Which of the 10 crystals of three elements has a maximum zone-centre phonon frequency without LO shift within 8.0 cm⁻¹ of 289.3 cm⁻¹? I calculated the candidates in turn with rVV10, using the unnamed plane-wave code.

The mean atomic mass is already known for all candidates:

```
candidate  structure  mean atomic mass (u)
In2Ge2Te5      P-3m1                112.54
CdSnS2        P4/mmm                 73.81
TiInP2        P4/mmm                 56.16
HgGeS           P3m1                101.76
TaNbS4         P-6m2                 67.02
Ge7SnO8           Cm                 47.19
NbTeS          P-6m2                 84.19
NbWSe4         P-6m2                 98.77
HgGe2Br6       P-3m1                 91.70
ZnPbSe2       P6_3mc                107.63
```

Earlier results for crystals of three elements show that those with a higher mean atomic mass mostly have a lower maximum zone-centre phonon frequency without LO shift, and this is used to guide the choice of candidates. For the first candidate, TaNbS4, the maximum zone-centre phonon frequency without LO shift comes out as 379.9 cm⁻¹. Since the result is above the target, I chose a crystal with a higher mean atomic mass, namely NbTeS (84.19 u), which gave 351.1 cm⁻¹. The value is too high. Moving to a higher mean atomic mass, the next candidate was NbWSe4, with 98.77 u, and it gave 294.6 cm⁻¹. With this result, the crystal sought has been found, after three runs.